The question is which of 14 crystals of space group Pmmn has a density of 8.76 g/cm³, within 0.20 g/cm³. I calculate the density for one candidate at a time with r2SCAN in the unnamed code.

I use the known mean atomic mass of each candidate, given in this table:

| candidate | mean atomic mass (u) |
|---|---|
| Gd4BiSbO4 | 102.37 |
| Hf2SiC | 99.27 |
| BaSrO4 | 48.16 |
| ScGaN2 | 35.67 |
| OsC2 | 71.42 |
| AlCu | 45.26 |
| NbVNi4 | 63.10 |
| Ni3Mo | 68.01 |
| Pb2TeSe | 155.24 |
| VNi4Mo | 63.61 |
| CuPt | 129.31 |
| HfZnBi | 150.95 |
| NaV2O5 | 25.61 |
| RuB2 | 40.90 |

Among crystals of space group Pmmn, a higher mean atomic mass has mostly gone with a higher density in earlier results. I let this guide my choice.

The first candidate is NaV2O5, which gives 3.49 g/cm³. With the result below the target, I go to a higher mean atomic mass and calculate Hf2SiC (99.27 u). It gives 10.52 g/cm³. Drawing a straight line through the last two results gives a mean atomic mass of about 80.83 u for the target. Of those left, OsC2 is closest, at 71.42 u. The result is 10.60 g/cm³. For OsC2, the value went the wrong way, contrary to the rule of thumb, so the mean atomic mass does not decide everything. I go on. With the result above the target, I go to a lower mean atomic mass and calculate AlCu (45.26 u). It gives 5.69 g/cm³. I estimate with a straight line through the last two results that the target lies at a mean atomic mass of about 61.62 u. The nearest remaining candidate, NbVNi4 (63.10 u), gives 8.76 g/cm³. This is the crystal sought. The search is complete.